# Finding the biaxial strain in the (0001) plane that gives GaInSe2 (R3m) a chosen minimum direct gap

At which biaxial strain in the (0001) plane does the minimum direct gap of GaInSe2 (R3m) reach 0.55 eV, within 0.03 eV? Calculations with PBE+D3(BJ) in VASP 6.6.1 answer this. Runs are possible only at -2.4, -1.6, -0.8 and 0 %.

The first run, at -1.6 %, gives 0.66 eV.
The result is too high, and one run cannot show the direction. So the next run is at -0.8 %, which gives 0.49 eV.
The settings -1.6 % and -0.8 % are neighbours. The target 0.55 eV lies between their results. Neither result is within the tolerance. The closest is -0.8 %, with 0.49 eV. A straight line between the two results reaches 0.55 eV at about -1.08 %.